Which of the 13 crystals that contain arsenic reaches a band gap of 1.23 eV, within 0.05 eV? To answer this, PBE calculations in GPAW are run for one candidate at a time. Structures used here come from an earlier relaxation with PBEsol.

Each candidate's mean atomic mass, known beforehand, appears in the table below.

| candidate | mean atomic mass (u) |
|---|---|
| Al3Ga2Sb2As3 (Cm) | 69 |
| K3Na3Cu6As4 (Cm) | 54 |
| Mg3AsP (Pmm2) | 36 |
| Ga3AsP2 (I-4m2) | 58 |
| CsLuScAsC (P4mm) | 88 |
| TaPb2AsO6 (Amm2) | 77 |
| SrMg2As2 (P-3m1) | 57 |
| Ga2BSb2As (I-4m2) | 78 |
| In4Sb2AsP (Cm) | 101 |
| AlIn3SbAsP2 (Cm) | 79 |
| ZnCd5As2P2 (Cmmm) | 84 |
| CsFe2SiAs (I4mm) | 70 |
| Nb4AsP3 (C2) | 67 |

For crystals that contain arsenic, earlier results point to a link: a higher mean atomic mass usually comes with a smaller band gap. The search uses this as a guide. First in line is ZnCd5As2P2, whose band gap is 0.00 eV. The value lies below the target, so the search turns to a lower mean atomic mass and takes K3Na3Cu6As4, at 54 u. This gives 0.76 eV. With the result too low, Mg3AsP is chosen for its lower mean atomic mass of 36 u. It yields 1.26 eV. Its value matches the target of 1.23 eV within the tolerance, so the search ends here.